**Strain along [100] under uniaxial stress as a means of setting the effective electron mass of Si5GeN8 (Pm)**

This study seeks the strain along [100] under uniaxial stress that brings the effective electron mass of Si5GeN8 (Pm) to 0.822 mₑ, within 0.007 mₑ, by means of GFN1-xTB calculations with tblite 0.8.0. Runs could be performed exclusively at -2, -1, 0, +1 and +2 %, and no intermediate settings were considered.

The first run, at 0 %, gives 0.885 mₑ. The first value is above the target, and a single point cannot show the trend. A run at -1 % therefore follows, giving 0.851 mₑ.

A linear estimate based on the last two runs places the target near -1.9 %. The closest available setting is -2 %, which yields 0.826 mₑ. With this result inside the tolerance, the search is complete after three runs in total.

A summary of all runs, arranged in the order in which they were made, is provided below.

| strain (%) | electron mass (mₑ) |
|---|---|
| 0 | 0.885 |
| -1 | 0.851 |
| -2 | 0.826 |